### Search over pressure for the mean nearest-neighbour distance of Au2S (Pn-3m)

The question is which pressure brings the mean nearest-neighbour distance of Au2S (Pn-3m) to 2.2493 Å, within 0.0020 Å. It is answered with PBEsol in VASP. Values are available at 0, 1, 2 and 4 GPa. Other settings have no entries.

We start at 4 GPa. This gives 2.2346 Å. Because pressure usually brings the atoms closer together, a value that is too low calls for a move to 2 GPa. The run with 2 GPa gives 2.2500 Å. The result is within the tolerance, so no further run is needed. By interpolation between the runs, the value 2.2493 Å lies at about 2.09 GPa.